The aim here is to find the biaxial strain in the (111) plane that gives Cs2NaMoF6 (Fm-3m) an in-plane stress of −1.76 GPa, within 0.20 GPa. I ran the calculations with PET-OMat-S in UPET. The settings are limited to -2.4, -1.2, +1.2 and +2.4 %, so any run has to use one of them.

The search began at +2.4 %, with a result of 1.46 GPa. The current value is too high. More stretching needs more tensile stress, so I chose +1.2 % as the next setting. It gave 0.76 GPa.

Following a straight line through the last two runs leads to about −3.1 %. The nearest available setting, −2.4 %, gave −1.76 GPa. Since this lies within the tolerance, no further runs were needed. The search took three runs in total.